The question here is which share of W replaced by Mo brings the lattice parameter a of WO3 (ReO3 type) to 3.8060 Å, with a tolerance of 0.0008 Å. The runs were done with PET-OMAD-S in UPET 0.3.1. We can run the calculations at 0, 33.3, 66.7 and 100 %, and at no other settings.

The first run, at 66.7 %, gives 3.7966 Å.

This is too low, and one run does not tell us which way to go. A second run at 0 % gives 3.8060 Å. The run at 0 % gives 3.8060 Å, which meets the target of 3.8060 Å. This took two runs.